Among 12 crystals that contain strontium, we want one whose bulk modulus comes to 118.0 GPa, within 4.0 GPa. Calculations run one candidate at a time with SevenNet-l3i5+D3(BJ) in SevenNet 0.13.0.

For each candidate, the mean nearest-neighbour distance from earlier calculations is as follows.

```
candidate               mean nearest-neighbour distance (Å)
SrS (rock salt)                                       2.995
SrSe (rock salt)                                      3.110
BaSrCl2F2 (Imma)                                      2.739
Sr2I3Br (P3m1)                                        3.201
Ba2Sr3Ta2Nb2O15 (P3m1)                                2.085
SrMg3O4 (Pm-3m)                                       2.283
BaSrSO (R3m)                                          2.796
BaSrHfTiO6 (Pmm2)                                     2.126
Sr2TiMnO6 (P4/mmm)                                    2.086
Sr2ScNbO6 (P4/mmm)                                    2.149
SrCaHf2O6 (Imm2)                                      2.140
BaSrZr2O6 (Pmm2)                                      2.233
```

In earlier results for crystals that contain strontium, the ones whose mean nearest-neighbour distance is larger mostly have a bulk modulus that is lower, so the mean nearest-neighbour distance is a useful guide here.

Our first calculation is for Sr2ScNbO6 and gives 151.6 GPa.

The value lies above the target, and BaSrZr2O6, whose mean nearest-neighbour distance of 2.233 Å is larger, is tried next. The result is 147.4 GPa.

The linear estimate from the last two results is a mean nearest-neighbour distance of about 2.821 Å. We take BaSrSO, at 2.796 Å the nearest one left, and get 57.2 GPa.

Too low a value calls for a smaller mean nearest-neighbour distance. The candidate SrMg3O4, with 2.283 Å, is calculated next and gives 116.7 GPa.

That fits the target of 118.0 GPa, so this crystal is the answer.